### The Young's modulus of crystals of space group P1: a targeted search

Aim of this experiment: find, among 12 crystals of space group P1, one with a Young's modulus of 40.82 GPa (tolerance 4.00 GPa). Method: SevenNet-0+D3(BJ) in SevenNet, one candidate after the other. Previous calculations provide the volume per atom of all candidates, and we summarise them in the table that follows.

| candidate | volume per atom (Å³) |
|---|---|
| Mg4Hf2SiSnN8 | 13.020 |
| Ti2Si3SnO12 | 15.395 |
| In4Te3S3 | 29.547 |
| YScSiGeO7 | 12.757 |
| SiGe3N4O2 | 13.325 |
| Mg3ZnCd2Se6 | 26.270 |
| ZnBe2Cd3S6 | 19.865 |
| Mg4Si3GeN8 | 10.867 |
| Li4Si3GeO10 | 11.670 |
| ZnBe2Cd3O6 | 11.972 |
| ZnBe2Cd3Se6 | 23.169 |
| Mg4Zr2SiSnN8 | 13.184 |

Previous results for crystals of space group P1 suggest a rule we can use here: a larger volume per atom mostly comes with a lower Young's modulus. We pick candidates accordingly.

We begin with Li4Si3GeO10. Result: 104.52 GPa.

The value exceeds the target. A candidate with a larger volume per atom is ZnBe2Cd3S6 (19.865 Å³), and its result is 68.02 GPa.

The last two results, on a straight line, point to a volume per atom of roughly 25.972 Å³. Among those left, Mg3ZnCd2Se6 is closest (26.270 Å³). Result: 41.00 GPa.

This crystal is therefore the one we were looking for, and the search ends after three runs.